Calculations with PET-OMat-S, done in UPET, are used to find the pressure at which the volume per atom of NbSbO4 (Cmmm) comes to 13.54 Å³, within a tolerance of 0.05 Å³. For reference, the available settings are 0, 4, 8 and 12 GPa, and no others.

A first run is made at 0 GPa. The result is 13.91 Å³. So far the result is too high, and pressure lowers the volume per atom. The search therefore continues with 8 GPa, and the value becomes 13.16 Å³. The last two points define a straight line that meets the target at about 3.9 GPa. At 4 GPa, the closest available setting, the value is 13.51 Å³. The result meets the target within the tolerance, which ends the search after three runs.